The task is to identify which of 12 crystals that contain silicon has a minimum direct gap within 0.20 eV of 4.37 eV, calculating the minimum direct gap with revPBE in VASP for one candidate at a time. Crystal structures were taken from earlier PBE relaxations. The mean atomic mass of each candidate is known in advance:

\begin{tabular}{lrr}
\hline
candidate & structure & mean atomic mass (u) \\
\hline
Si3N4 & P6\_3/m & 20 \\
Zr3Si3N8 & P-6 & 34 \\
Si2GeN4 & P2\_1/m & 26 \\
SiGeO4 & P2\_1 & 27 \\
SiGe3O8 & P3m1 & 31 \\
Si5Ge3 & P3m1 & 45 \\
SiCO4 & P2\_1 & 17 \\
SiSn3O8 & P3m1 & 43 \\
SiC3O8 & P3m1 & 16 \\
SiGe & Pmma & 50 \\
SnSiO4 & P2\_1 & 35 \\
FeSi & P2\_13 & 42 \\
\hline
\end{tabular}

For crystals that contain silicon, earlier results indicate that the minimum direct gap is mostly smaller where the mean atomic mass is higher. The choice of candidates follows this trend.

The first candidate is SiCO4, with a minimum direct gap of 6.65 eV. The result exceeds the target. Moving to a higher mean atomic mass, we take SiGe3O8 (31 u), which gives 2.94 eV. A linear estimate from the last two results points to a mean atomic mass near 26 u. The closest remaining candidate is Si2GeN4, at 26 u, with 3.66 eV. The last two results, on a straight line, place the target near a mean atomic mass of 21 u. We take Si3N4, the closest of the rest at 20 u, and obtain 4.50 eV. This value matches the target of 4.37 eV within the tolerance, so the search ends with this crystal.